At what strain along [010] under uniaxial stress is the volume per atom of HfTiIr2Si4 (Pm) equal to 14.403 Å³, within 0.009 Å³? PBEsol calculations in VASP give the answer. The available settings are -3, -2, -1 and 0 %, and no others can be run.

The first run, at 0 %, gives 14.529 Å³. The value so far is too high. Since stretching a crystal usually gives it more volume, the next setting is -2 %. It gives 14.428 Å³. The step helped but not enough. Going further, to -3 %, gives 14.385 Å³. No setting meets the target. -3 % and -2 % are neighbours, and the target lies between their results, but neither is within the tolerance. The closest is -3 %, with 14.385 Å³. A straight line between the two results reaches 14.403 Å³ at about -2.6 %.